### Finding the strain along [001] under uniaxial stress that gives TaNbAs2P2 (Cm) a chosen density

The question is which strain along [001] under uniaxial stress brings the density of TaNbAs2P2 (Cm) to 8.00 g/cm³, within 0.01 g/cm³. Runs with PBEsol in VASP 6.6.1 are used to find it. Runs could be carried out at 0, +1, +2 and +3 % and at no other setting.

A first calculation is made at 0 %. It yields 8.07 g/cm³. It is known that stretching a crystal usually lowers its density. With the current value too high, this fixes the side on which the next setting lies. The run at +1 % gave 8.03 g/cm³. A linear estimate puts the target at roughly +1.7 %. The nearest setting, +2 %, gives 8.00 g/cm³. The result meets the target of 8.00 g/cm³ within the tolerance. No further run is needed, and the search ends after three runs.